Using Quantum ESPRESSO with PBEsol, I determine which of 11 crystals that contain tellurium has a minimum direct gap of 2.7 eV, to within 0.1 eV, by calculating one candidate after another. Before starting, I collect the known formation energy of each candidate from earlier calculations in a table.

| candidate | structure | formation energy (eV/atom) |
|---|---|---|
| LaMg2Te3F | P-6m2 | -1.660 |
| Pb2TeSe | P3m1 | -0.290 |
| Mg2TeSe | I-42d | -1.007 |
| LiSbTe2 | P-3m1 | -0.437 |
| ZnCd3Te4 | P-43m | -0.367 |
| Zn4TeSe2S | Pmm2 | -0.612 |
| Ca5Te4O | I4/mmm | -1.739 |
| Cd2Pb2TeSeS2 | Amm2 | -0.384 |
| Ca2TeO5 | C2/c | -2.175 |
| TiRuTe | half-Heusler | -0.563 |
| Pb7TeSe6 | C2/m | -0.511 |

For crystals that contain tellurium, earlier results show the formation energy and the minimum direct gap mostly moving in opposite directions: a higher formation energy, a smaller minimum direct gap. I choose the candidates with this in mind. Run 1: Mg2TeSe, with a minimum direct gap of 2.3 eV. The value is below the target. I move to LaMg2Te3F, whose formation energy is lower (-1.660 eV/atom), and obtain 1.4 eV. With LaMg2Te3F, the value moved away from the target. This shows that the formation energy is not the only thing that counts. I continue. Since the result falls short of the target, I choose Ca2TeO5, with a lower formation energy of -2.175 eV/atom. It yields 2.7 eV. That matches the target of 2.7 eV within the tolerance, and I stop after three runs.